At which thickness of a film with (100) faces does the density of states near the Fermi level of WP2 (C2/m) come to 0.56 states/eV per atom, within 0.01 states/eV per atom? I answered this with PW91 calculations in SIESTA 5.4.2. All structures come from an earlier relaxation with PBEsol, and I used them as they were. The available settings are 3.7, 7.4, 11.1 and 14.8 Å. No runs are possible between or beyond these values.

My first run was at 11.1 Å. It gave 0.42 states/eV per atom. The value is too low, and one run alone does not show the direction. A second run at 14.8 Å gave 0.40 states/eV per atom. Wrong direction. On the other side, at 7.4 Å, I got 0.50 states/eV per atom. Closer, but not yet there. Going further, to 3.7 Å, gave 0.56 states/eV per atom. Since this lies within the tolerance, no further runs were needed. The search took four runs in total.